Locating a crystal with a specified ionisation energy among films that contain gallium

Target: an ionisation energy of 5.616 eV, within 0.060 eV, among 11 films that contain gallium. Candidates are calculated sequentially with PBE0@PBE in GPAW. Before these calculations, all structures had been relaxed with PBEsol.

The candidates and their band gap, as found in earlier calculations, are as follows.

```
candidate        crystal structure                     film  band gap (eV)
Ba3GaN3(0001)               P6_3/m                    8.5 Å            2.2
AlGaIn3As5(010)                 Cm                    4.2 Å            2.9
GaN(110)               zinc blende                    8.0 Å            3.5
AlGa2Sb3(010)                 Imm2                   19.5 Å            1.7
Ga5InAs6(010)                   Cm                   18.2 Å            2.0
Al2GaP2N(100)                 Imm2                    7.2 Å            2.2
GaIn2N3(110)                     –  11 Å, Ga at the surface            1.5
Ga3AlN4(11-20)                P3m1                    4.7 Å            3.4
GaAgSe2(110)                 I-42d                    6.3 Å            2.9
GaAlAs2(010)                Pmc2_1                   20.8 Å            2.5
Li3Al2GaO6(100)               C2/m                    8.7 Å            4.9
```

In earlier results for films that contain gallium, crystals whose band gap is larger mostly have an ionisation energy that is higher as well. This trend steers the search. The first candidate is Al2GaP2N(100), with a calculated ionisation energy of 6.110 eV. Since the value is too high, AlGa2Sb3(010) is tried next because of its smaller band gap of 1.7 eV. Its result is 5.231 eV. A linear estimate from the last two results suggests a band gap of roughly 1.9 eV. The nearest remaining candidate is Ga5InAs6(010), at 2.0 eV, which yields 5.576 eV. As this falls within the tolerance, the search ends with this crystal after three runs.